Which of 11 crystals of space group Fmm2 that contain arsenic has a density of 4.648 g/cm³, within 0.040 g/cm³? We calculated the density with PBE in VASP, one candidate at a time. The following table gives the known mean atomic mass of each candidate.

| candidate | mean atomic mass (u) |
|---|---|
| Al2In2As3P | 67 |
| Al8Bi2Sb3As3 | 76 |
| AlGaIn2As4 | 78 |
| Al3GaAs2N2 | 41 |
| Li2Ag2Sn2Sb3As | 91 |
| Li2In2Sn2Sb3As | 92 |
| Be6BiAsP2 | 40 |
| Al2Ga2SbAs3 | 67 |
| Al2Ga2AsP3 | 45 |
| Al2Ga2Sb3As | 79 |
| In2B2AsP3 | 52 |

Earlier results establish a tendency within crystals of space group Fmm2 that contain arsenic: those with a higher mean atomic mass mostly have a higher density. The candidates were chosen with this in mind.

The calculation for Al8Bi2Sb3As3, taken first, gives 4.499 g/cm³. As the result falls short of the target, we turned to a crystal with a higher mean atomic mass, namely Al2Ga2Sb3As (79 u), which yields 4.633 g/cm³. The result lies within the tolerance, and this crystal is therefore the one sought.